Calculations with PET-OMat-S in UPET 0.3.1 are used to search 16 crystals with the cubic perovskite structure. The target is a Young's modulus of 99 GPa, with a tolerance of 3 GPa. One candidate is calculated at a time.

We begin with known results. Earlier calculations provide the formation energy of each candidate, as listed below.

```
candidate  formation energy (eV/atom)
KCuH3                          0.0273
CsPbCl3                       −1.6986
SrCuH3                        −0.3202
YCoS3                         −0.7455
NdFeS3                        −0.9091
CsPbI3                        −1.1368
CsBaI3                        −1.7706
SrAuH3                        −0.3083
PrFeS3                        −0.9376
KVH3                          −0.0254
YMnS3                         −0.9326
CsSnBr3                       −1.3707
CsCuCl3                       −1.2606
CsCdBr3                       −1.3793
TlGeI3                        −0.5081
CsHgCl3                       −1.3356
```

Earlier results suggest a rule that holds for crystals with the cubic perovskite structure. Where the formation energy is higher, the Young's modulus is mostly higher as well. We follow this rule in choosing candidates.

A first calculation, for YCoS3, gives a Young's modulus of 26 GPa. The value is too low. A higher formation energy is called for, so KCuH3 comes next (0.0273 eV/atom). The result is 98 GPa. With this result the target is met. The search ends here.